Using VASP with PBE+D3(BJ), we search for the pressure that gives Ga3InSe2S2 (P3m1) a lattice parameter a of 3.714 Å, accepting any result within 0.006 Å of this value. Only the settings 0, 1.5, 3 and 6 GPa are admissible in the runs, which means that the search proceeds over these values alone.

We begin at 3 GPa, where the calculation yields 3.682 Å.

As the current result is too low and pressure usually shortens the lattice parameters, the search continues on the side this indicates, with 1.5 GPa. That run gives 3.714 Å.

With 3.714 Å at 1.5 GPa, the target of 3.714 Å is met, and the search ends after two runs.